The question is which of 16 crystals of space group C2/m has a Fermi velocity of 14.13 ×10⁵ m/s, within 0.40 ×10⁵ m/s. It is answered by calculating the Fermi velocity of the candidates one by one, with PBE in Quantum ESPRESSO 7.5. The table below gives the mean nearest-neighbour distance for each candidate, as obtained in earlier calculations.

```
candidate  mean nearest-neighbour distance (Å)
V2H                                       1.79
Ta2H                                      1.93
CuAgO2                                    1.94
InAuS2                                    2.60
NiPd                                      2.55
PtIr                                      2.71
CuRu                                      2.50
InSb                                      3.29
NiCu2Pt                                   2.56
Ag                                        2.91
Se                                        2.68
Al3Ag                                     2.80
NiCu                                      2.48
CoIr2Ru                                   2.65
AlAg                                      2.78
HgPd2Pt                                   2.81
```

In earlier results for crystals of space group C2/m, crystals with a larger mean nearest-neighbour distance mostly showed a higher Fermi velocity. Candidates are therefore picked with this trend in mind.

To begin with, the Fermi velocity of V2H is calculated. It is 3.35 ×10⁵ m/s. The result lies below the target. For this reason Ag is taken next, as its mean nearest-neighbour distance is larger (2.91 Å). A value of 13.91 ×10⁵ m/s is obtained. With this crystal the target is reached, so no further candidates need to be calculated.